### A wanted transverse speed of sound within a set of crystals of space group Pm

The task is to find, among 11 crystals of space group Pm, one whose transverse speed of sound is 2.26 km/s to within 0.10 km/s. Each candidate is calculated in turn with PET-MAD-S 1.6 in UPET. Here are the candidates together with their known mean atomic mass.

```
candidate       mean atomic mass (u)
Ti3NbSi2Ge2                       55
Ti3VSi4                           38
InBSbAs                           81
Ag6AsPSe8                         87
SiGe4Sn2Pb                        95
Al2Ga4In2As5N3                    61
Ba4ClF7                           60
Hf2Ge3SnN8                        58
GaAl3As4                          56
Ca12AsP3N4                        35
HfNb3Si2Ge2                       82
```

We can use what is known about crystals of space group Pm. In earlier results, those with a higher mean atomic mass mostly had a lower transverse speed of sound, and we choose the next candidate accordingly.

1. The search starts at Ti3VSi4, and the transverse speed of sound we obtain is 4.77 km/s.
2. The result is above the target, so the next candidate should have a higher mean atomic mass. We take Ag6AsPSe8, whose mean atomic mass is 87 u, and get 1.46 km/s.
3. Fitting a straight line through the last two points, we aim for a mean atomic mass of about 75 u. That leads us to InBSbAs (81 u), which gives 2.32 km/s.

That is within the tolerance, so this crystal is the one we wanted.